At what biaxial strain in the (001) plane does the volume per atom of CoNiSi4 (P4/mmm) reach 12.62 Å³, to within 0.01 Å³? We answer this with LDA calculations in SIESTA. Calculations are available only at 0, +0.5, +1 and +1.5 %, so the answer has to be one of these settings.

The first run, at 0 %, gives 12.44 Å³. The value so far is too low. Since stretching a crystal usually gives it more volume, the next setting to try is +1 %, which gives 12.56 Å³. From a straight line through the two latest points, the target should lie at roughly +1.50 %. A run at +1.5 %, the nearest setting to this, yields 12.62 Å³. This lies within the tolerance, so 12.62 Å³ counts as reached after three runs in total.

All of the calculations mentioned so far appear below, listed in the order in which they were run.

| strain (%) | volume per atom (Å³) |
|---|---|
| 0 | 12.44 |
| 1 | 12.56 |
| 1.5 | 12.62 |